Target: a minimum direct gap of 2.6 eV, within 0.1 eV, among 14 crystals that contain magnesium. Candidates were calculated one by one with vdW-DF in SIESTA. For all candidates the mean atomic mass is already available:

<table>
<tr><th>candidate</th><th>structure</th><th>mean atomic mass (u)</th></tr>
<tr><td>MgCdSeS</td><td>P3m1</td><td>61.94</td></tr>
<tr><td>MgCdTe2</td><td>P3m1</td><td>97.98</td></tr>
<tr><td>MgH2</td><td>rutile</td><td>8.77</td></tr>
<tr><td>MgSi2GeN4</td><td>I-4</td><td>26.14</td></tr>
<tr><td>MgZrSeC</td><td>P3m1</td><td>51.63</td></tr>
<tr><td>MgCdSe2</td><td>P3m1</td><td>73.66</td></tr>
<tr><td>MgTiO3</td><td>P4mm</td><td>24.03</td></tr>
<tr><td>MgO</td><td>rock salt</td><td>20.15</td></tr>
<tr><td>MgH2</td><td>Pnma</td><td>8.77</td></tr>
<tr><td>MgSe</td><td>rock salt</td><td>51.64</td></tr>
<tr><td>Mg6ZnCdO8</td><td>C2/m</td><td>28.23</td></tr>
<tr><td>Mg2ZnCdO4</td><td>R3m</td><td>36.30</td></tr>
<tr><td>Mg2ZrTiO6</td><td>Fm-3m</td><td>28.37</td></tr>
<tr><td>Mg2C3</td><td>Pnnm</td><td>16.93</td></tr>
</table>

Earlier results for crystals that contain magnesium suggest that the minimum direct gap is mostly smaller where the mean atomic mass is higher, and the search uses this as a guide. Starting with Mg2ZrTiO6, we obtain 1.2 eV. Below the target, hence a lower mean atomic mass: MgH2 (rutile), with 8.77 u, gives 4.9 eV. From the last two runs, a linear estimate points to a mean atomic mass of about 20.95 u. MgO, with 20.15 u, is closest among the rest and yields 4.4 eV. The result is above the target, so we moved to Mg6ZnCdO8, whose mean atomic mass is higher at 28.23 u. It gives 2.6 eV. This crystal matches the target of 2.6 eV, and the search stops.